Among 13 crystals that contain indium, the one with an effective hole mass of 0.90 mₑ, within 0.07 mₑ, is sought. Candidates are calculated one after another with PBE, using SIESTA. Earlier calculations give the following values of band gap for the candidates.

| candidate | band gap (eV) |
|---|---|
| Sc3GaInN5 (Cm) | 1.5 |
| Cs4InTl3I8 (P-3m1) | 2.7 |
| NaMn2InTe4 (I-42m) | 1.2 |
| ScAlInN3 (Cm) | 1.8 |
| YSc2InN4 (Cccm) | 0.7 |
| ScAlInN3 (P2_1) | 2.4 |
| Al2GaIn4P7 (R3m) | 0.8 |
| AlIn2AsP2 (I-4m2) | 0.8 |
| YGa2InN4 (Cm) | 0.6 |
| AlInP2 (P-4m2) | 1.6 |
| Al2Ga3InN6 (Cm) | 1.7 |
| Al5InAs3P3 (Cm) | 1.2 |
| Al3Ga2In3As6P2 (Pm) | 0.6 |

The choice was guided by a trend found in earlier results for crystals that contain indium: where the band gap is larger, the effective hole mass is mostly larger as well.

The first candidate is AlInP2, with a calculated effective hole mass of 0.25 mₑ.

The value falls short of the target. The next candidate therefore has a larger band gap: ScAlInN3 (P2_1), at 2.4 eV, which gives 1.79 mₑ.

A linear estimate based on the two most recent results suggests a band gap near 1.9 eV. Calculated next is ScAlInN3 (Cm), the nearest remaining at 1.8 eV, giving 1.52 mₑ.

This result is too high, so a crystal with a smaller band gap is taken next: Al2Ga3InN6, with 1.7 eV. It gives 0.55 mₑ.

The search ended without a result. On the evidence of the computed values and the rule that guided the selection, the sought crystal would have a band gap between 1.7 eV and 1.8 eV, but none of the remaining untried candidates falls within that range. The closest value obtained was that of Al2Ga3InN6, at 0.55 mₑ.